Problem: 12 crystals of three elements are candidates for a refractive index of 2.04, within 0.05. We calculate them one by one with r2SCAN in the unnamed plane-wave code.

Below, band gap for each candidate, taken from earlier calculations.

```
candidate          band gap (eV)
Li4Br3Cl (Pm-3m)           6.154
Cs2ZrCl6 (Fm-3m)           4.096
HfSiO4 (I4_1md)            3.970
Sc2InN3 (Immm)             1.547
TaBiO4 (P2/c)              3.131
HfSnO4 (Pnc2)              3.736
SrTiO3 (R3c)               2.476
YGa2N3 (P-3m1)             1.584
ScInF6 (R-3)               6.910
Mg6Se5S (P-62m)            3.242
LiAlS2 (P6_3/mmc)          2.408
AlCuO2 (P6_3/mmc)          2.264
```

Earlier results for crystals of three elements show band gap and refractive index mostly moving in opposite directions: a larger band gap, a lower refractive index. The next candidate is chosen accordingly.

Calculating YGa2N3 first yields a refractive index of 2.90.

Since the value is too high, HfSiO4 follows, its band gap being larger at 3.970 eV. It yields 2.01.

This crystal meets the tolerance and ends the search.